LiBeP (P4/nmm): search over strain along [001] under uniaxial stress for a target lattice thermal conductivity at 300 K

Task: find the strain along [001] under uniaxial stress at which the lattice thermal conductivity at 300 K of LiBeP (P4/nmm) reached 10.54 W/(m K), within 0.09 W/(m K). Calculations were run with PET-OMAD-S in UPET 0.3.1. The runs were limited to -0.75, 0, +0.75 and +1.5 %. No other settings were possible.

First run at 0 %: 10.28 W/(m K). Since the value was too low and one run gave no direction, the next run was placed at +1.5 %. Result: 9.30 W/(m K). A straight line through the last two runs reached the target at about -0.40 %. The nearest available setting was -0.75 %, which gave 10.72 W/(m K). The search ended without a match. The target, 10.54 W/(m K), lay between the results for -0.75 % and 0 %, two neighbouring settings, yet both missed it by more than the tolerance. -0.75 % came closest at 10.72 W/(m K). Linear interpolation put the target at roughly -0.44 %.